One candidate at a time, the longitudinal speed of sound of 12 crystals of two elements is calculated with EAM in LAMMPS 22 Jul 2025 until one comes to 4.80 km/s, within 0.09 km/s. Each candidate's mean atomic mass is available in advance, as listed here.

```
candidate	mean atomic mass (u)
Al5Cu (Pmmm)	33.08
Ni3Cu (Cu3Au type)	59.91
Ni3Ag2 (R-3m)	78.36
NiAg3 (Cu3Au type)	95.58
NiMo3 (P2/m)	86.64
TaPd8 (I4/mmm)	114.70
NiCu4 (R-3m)	62.58
AlNi (P4/mmm)	42.84
Al2Pb (CdI2 type)	87.05
Fe5Pd (P-3m1)	64.27
FeMo2 (P-3m1)	82.58
CoCu8 (I4/mmm)	63.03
```

The choice follows a trend seen in earlier results for crystals of two elements: where the mean atomic mass is higher, the longitudinal speed of sound is mostly lower.

1. Starting with Fe5Pd gives a longitudinal speed of sound of 4.52 km/s.
2. The result falls short of the target. Next is a crystal with a lower mean atomic mass, Ni3Cu (59.91 u), which gives 5.57 km/s.
3. Since the value is above the target, a candidate with a higher mean atomic mass follows: CoCu8, at 63.03 u. Result: 4.76 km/s.

This is the crystal that was looked for, after three runs.